The aim is to find the biaxial strain in the (010) plane at which SnO (Pmn2_1) has a minimum direct gap of 2.39 eV, within 0.01 eV. Each run is an LAK calculation in VASP 6.6.1. The structures were relaxed with a different method, r2SCAN+rVV10, before these calculations. A run can be set up at -3, -2, -1 and 0 %, but not at any other setting.

A first run at 0 % gives 2.47 eV.

An end setting was tried first, and the value it gave lies above the target. The remaining candidates are therefore all on one side. -1 % is next and yields 2.39 eV. That lies within the tolerance around the target of 2.39 eV. The search stops here.